Here the question is which of 13 films that contain magnesium has an ionisation energy of 6.247 eV, within 0.100 eV. To answer it, I calculate the ionisation energy with r2SCAN in the unnamed code, one crystal at a time. Earlier calculations give the band gap of each candidate, listed in the table below.

| candidate | crystal structure | film | band gap (eV) |
|---|---|---|---|
| MgTe(001) | rock salt | 11.9 Å | 1.3 |
| MgZn2N2(10-11) | P-3m1 | 7.7 Å | 0.7 |
| Mg3Zn2CdO6(10-10) | P31m | 5.0 Å | 2.5 |
| MgGeN2(11-20) | P3m1 | 6.4 Å | 1.5 |
| MgZnHgTe3(11-20) | P3m1 | 6.7 Å | 1.9 |
| La2MgMnO6(11-20) | R-3 | 8.2 Å | 1.8 |
| MgSb2O6(100) | P4_2/mnm | 9.4 Å | 2.4 |
| MgHgTe2(11-20) | R3m | 4.6 Å | 2.3 |
| SrMg2As2(11-20) | P-3m1 | 8.8 Å | 1.7 |
| MgTiO3(0001) | R-3 | 18.7 Å | 2.9 |
| MgZnSe2(11-20) | P3m1 | 6.2 Å | 3.1 |
| Mg2SnO4(100) | Pbam | 10.4 Å | 2.4 |
| Mg2SnS3(010) | Immm | 5.5 Å | 2.4 |

Among films that contain magnesium, a larger band gap mostly goes with a higher ionisation energy, as earlier results show. This tells me which candidate to try.

1. The first candidate is MgHgTe2(11-20). Its ionisation energy comes out as 5.691 eV.
2. That is too low, so I turn to a crystal with a larger band gap: Mg3Zn2CdO6(10-10), whose band gap is 2.5 eV. It gives 6.103 eV.
3. To bring the value up, I go to a crystal with a larger band gap: MgTiO3(0001) (2.9 eV). It gives 4.500 eV.
4. With MgTiO3(0001) the value moved the wrong way, which shows that the band gap is not the only thing that matters. The search goes on. Since the value is too low, I choose a crystal with a larger band gap, namely MgZnSe2(11-20) at 3.1 eV. Its result is 6.212 eV.

This is the crystal I was looking for, so the search ends here.